Calculations with PBEsol in the unnamed plane-wave code were run to find the isotropic strain that brings the pressure of ZnAu (CsCl type) to 7.3 GPa, within 1.0 GPa. Only the following settings are available for the runs: -3, -2.5, -2, -1.5, -1, -0.5, +0.5, +1, +1.5, +2, +2.5 and +3 %.

With the first setting, +0.5 %, the value is -2.0 GPa. So far the value is too low. Since compressing the lattice raises the pressure, the next setting lies on the side that corrects this, and -2 % gives 10.2 GPa.

Drawing a straight line through the last two results puts the target near -1.41 %, so the next run is at -1.5 %. It gives 7.3 GPa. Since the result falls within the tolerance of the target, the search ends.

All runs described above are listed below in the order in which they were made.

```
strain (%)  pressure (GPa)
0.5                   -2.0
-2                    10.2
-1.5                   7.3
```